### The biaxial strain in the (010) plane at which Mg2GaAgSe4 (Pmn2_1) reaches the wanted minimum direct gap

Our aim was to tune the biaxial strain in the (010) plane until the minimum direct gap of Mg2GaAgSe4 (Pmn2_1) came within 0.020 eV of 1.889 eV. All runs were done in VASP 6.6.1 with r2SCAN+D4. Only the settings 0, +1.2, +2.4 and +3.6 % were possible for the runs.

The run at 0 % comes out at 2.100 eV. The value from the first run, at the extreme setting, was too high. With only one direction left to go, we moved on to +2.4 %. This run gave 1.889 eV. That lies within the tolerance of the target, so no more runs are needed.